### Crystals of space group P3m1 that contain sulfur: selection by band gap

Question: which of 13 crystals of space group P3m1 that contain sulfur has a band gap of 1.400 eV, within 0.020 eV? The band gap is calculated with HSE06@PBE in GPAW, one candidate at a time. Structures had been relaxed with r2SCAN+D3(BJ) before these calculations.

Already known for every candidate is its mean atomic mass:

```
candidate,mean atomic mass (u)
ZrHf2SeS5,76.4
Sn3Se4S2,81.8
Al8Te4Se3S,62.2
GaTlS2,84.6
GaIn3Te2S2,91.7
Ga2In2Se3S,79.8
Sn2SeS3,68.8
Ga8Te4Se3S,83.6
Ga2SeS,62.6
Ga4TeSe2S,74.6
Al4TeSeS2,47.3
Ga6In2Se5S3,71.2
Sn5Se7S3,82.8
```

The choice uses a trend from earlier results for crystals of space group P3m1 that contain sulfur: where the mean atomic mass is higher, the band gap is mostly smaller. First candidate: Ga4TeSe2S, with 1.041 eV. Too low, so next a crystal with a lower mean atomic mass: Al8Te4Se3S, at 62.2 u. It gives 1.584 eV. A linear estimate puts the target at a mean atomic mass of about 66.4 u. Sn2SeS3, at 68.8 u, is the nearest remaining candidate and gives 1.388 eV. This is the crystal sought, and the search stops here after three runs.